## Finding the strain along [1-100] under uniaxial stress that gives In2TlP3 (P3m1) a wanted volume per atom

We want the volume per atom of In2TlP3 (P3m1) to come to 26.495 Å³, within 0.030 Å³, by changing the strain along [1-100] under uniaxial stress. Calculations with PBEsol in the unnamed code show when it does. Keep in mind that runs can be done at 0, +1.5, +3 and +4.5 % and nowhere in between.

At 0 %, the first result is 25.963 Å³. The current value is too low. Since stretching a crystal usually gives it more volume, we choose +1.5 %, and the result is 26.126 Å³. A linear estimate from the last two runs points to about +4.9 %, so we run at +4.5 %, the closest setting, and get 26.474 Å³. That is close enough to 26.495 Å³, so we stop.